For Sb (R-3m), we search for the pressure that brings the density to 6.966 g/cm³, within 0.030 g/cm³. Each run uses PBEsol in the unnamed code. The available runs use 0, 0.5, 1 and 2 GPa, and nothing lies in between.

The search begins at 0 GPa, which gives 6.771 g/cm³. The current result is too low. Since pressure raises the density, the next run moves to 1 GPa, which gives 6.916 g/cm³. The last step goes the right way but not far enough, so we move on to 2 GPa. It gives 7.049 g/cm³. Since 6.966 g/cm³ falls between the results of the adjacent settings 1 GPa and 2 GPa, and both lie outside the tolerance, no setting succeeds. The nearest is 1 GPa with 6.916 g/cm³. A linear estimate puts the target at roughly 1.38 GPa.